### Finding a target effective electron mass among crystals that contain cadmium

Which of 11 crystals that contain cadmium has an effective electron mass of 0.10 mₑ, within 0.02 mₑ? We calculate the effective electron mass with PBE in GPAW, one candidate at a time. The calculations start from crystal structures that PBEsol has already relaxed.

We already know the band gap of each candidate from previous calculations. The values are as follows.

\begin{tabular}{lrr}
\hline
candidate & structure & band gap (eV) \\
\hline
MnCdCu2Cl6 & R3 & 1.560 \\
Zn3Cd3Te5S & Cm & 0.697 \\
ZnCd3Sn2O8 & Pm & 0.569 \\
CdSnO3 & R-3 & 1.162 \\
MgCdGe2O6 & R3 & 2.481 \\
Mg3Zn6Cd3Se11S & P31m & 1.008 \\
CdHgS2 & Pmn2\_1 & 0.373 \\
MgZn4CdO6 & P3 & 0.926 \\
Mg3CdSiSnO8 & R3m & 1.953 \\
Ti2ZnCdO6 & R3 & 3.131 \\
MgCdH3F & Amm2 & 1.956 \\
\hline
\end{tabular}

Among crystals that contain cadmium, a larger band gap mostly goes with a larger effective electron mass, according to earlier results. This guides our next pick.

For MnCdCu2Cl6, our first candidate, the effective electron mass is 0.62 mₑ. We need a lower value, so we choose MgZn4CdO6, with a smaller band gap of 0.926 eV. Its result is 0.17 mₑ. We fit a straight line to the last two results and read off a band gap of about 0.827 eV. Next is Zn3Cd3Te5S, whose band gap of 0.697 eV is closest. It gives 0.09 mₑ. This crystal meets the requirement, and we end the search.